Among 11 crystals that contain potassium, we look for one whose longitudinal speed of sound equals 2.7 km/s within 0.2 km/s. The unnamed code calculates the longitudinal speed of sound at the r2SCAN level for one candidate at a time. Earlier calculations give the mean nearest-neighbour distance of each candidate, as listed below.

| candidate | structure | mean nearest-neighbour distance (Å) |
|---|---|---|
| K2Na3Cl5 | I4/mmm | 2.818 |
| KCdF3 | cubic perovskite | 2.374 |
| KBiO2 | R-3m | 2.518 |
| KLaZr2O6 | Fm-3m | 2.240 |
| K2SeBr6 | Fm-3m | 2.832 |
| KClO3 | R3m | 1.769 |
| KTiS2 | P-3m1 | 2.653 |
| KMgBi | P4/nmm | 3.220 |
| KLaHf2O6 | Fm-3m | 2.225 |
| KLaTi2O6 | Fm-3m | 2.112 |
| ThK2F6 | P-62m | 2.406 |

The choice draws on earlier results for crystals that contain potassium: where the mean nearest-neighbour distance is larger, the longitudinal speed of sound is mostly lower.

The first candidate is KBiO2, with a longitudinal speed of sound of 4.4 km/s. Too high. The next choice is K2SeBr6, with a larger mean nearest-neighbour distance of 2.832 Å, and it returns 2.6 km/s. That result matches the target within the tolerance, and this crystal is the one the search looks for.